At which thickness of a film with (110) faces does the electron affinity of PbTe (rock salt) reach 3.808 eV, within 0.020 eV? We answer this with HSE06@PBE calculations in GPAW 26.7.0. The structures used here come from an earlier relaxation with PBE, a different method. The choice is limited to 4.6, 9.3, 13.9 and 18.6 Å, the only settings at which runs can be made.

Start with 13.9 Å: the result is 3.778 eV. We are too low, and a single run says nothing about the direction. So we also run at 18.6 Å, which gives 3.822 eV. This is within the tolerance, so the search stops here.